The task is to find a biaxial strain in the (001) plane for InAuSn (Cm). At that biaxial strain in the (001) plane, the volume per atom should be 23.619 Å³, within 0.030 Å³. Calculations with LDA in GPAW 26.7.0 answer this. The settings at which a calculation may be performed are restricted to 0, +1, +2 and +3 %.

At +1 %, the first run yields 23.407 Å³. So far the result was too low. It is known that stretching a crystal usually gives it more volume. That pointed to +2 % as the next setting. The run gave 23.607 Å³. This is within the tolerance. The search ends here.